Using PBE in VASP 6.6.1, we searched for the thickness of a film with (0001) faces at which NbSi2 (P6_422) has a density of states near the Fermi level of 0.96 states/eV per atom, within 0.01 states/eV per atom. Only 6.6, 8.8, 11 and 13.2 Å are available as settings for the runs.

The run at 13.2 Å gives 0.69 states/eV per atom. Since the first run used an extreme setting and came out too low, the search could only continue in one direction. 8.8 Å was next and gave 0.80 states/eV per atom.

We went further in the same direction, to 6.6 Å. This gives 0.95 states/eV per atom. This meets the target within the tolerance. The search required three runs.

The table below lists all runs in the order in which they were made.

```
thickness (Å)  DOS within 0.2 eV of the Fermi level (states/eV per atom)
13.2                                                                0.69
8.8                                                                 0.80
6.6                                                                 0.95
```